**Screening crystals of space group Pmmm for a given minimum direct gap**

Which of the 12 crystals of space group Pmmm has a minimum direct gap of 4.71 eV, to within 0.10 eV? Calculations with HSE06@PBE in GPAW answer this, taking one candidate at a time. The geometries were taken from a prior relaxation with PBEsol.

Values of mean atomic mass, already known for all candidates, are as follows.

<table>
<tr><th>candidate</th><th>mean atomic mass (u)</th></tr>
<tr><td>Mg3ZnF8</td><td>24.19</td></tr>
<tr><td>Pb8Te7S</td><td>161.43</td></tr>
<tr><td>Mg3ZnO4</td><td>25.29</td></tr>
<tr><td>CsCaI2Br</td><td>101.34</td></tr>
<tr><td>BaCaZrHfO6</td><td>54.31</td></tr>
<tr><td>Mg3CdF8</td><td>28.11</td></tr>
<tr><td>Mg3HgF8</td><td>35.46</td></tr>
<tr><td>NaZnHBr2</td><td>49.84</td></tr>
<tr><td>NaMgHBr2</td><td>41.62</td></tr>
<tr><td>RbKBrF</td><td>55.87</td></tr>
<tr><td>BaMgZrHfO6</td><td>52.73</td></tr>
<tr><td>Zr3HfO8</td><td>48.35</td></tr>
</table>

The choice is guided by earlier results for crystals of space group Pmmm, in which a higher mean atomic mass was mostly accompanied by a smaller minimum direct gap.

Starting with Mg3HgF8, the calculated minimum direct gap is 5.14 eV. Since the value lies above the target, Zr3HfO8 is chosen for its higher mean atomic mass of 48.35 u. It yields 5.45 eV. The result for Zr3HfO8 moved away from the target, contrary to the rule of thumb, so the mean atomic mass does not determine the outcome alone. The search continues. Since the value lies above the target, RbKBrF is chosen for its higher mean atomic mass of 55.87 u. It yields 5.82 eV. Deviation: the result for RbKBrF lies further from the target, although its mean atomic mass suggested otherwise. The mean atomic mass is not decisive by itself. The search is continued. Since the value lies above the target, CsCaI2Br is chosen for its higher mean atomic mass of 101.34 u. It yields 4.77 eV. This crystal is the one sought, and the search ends after four runs.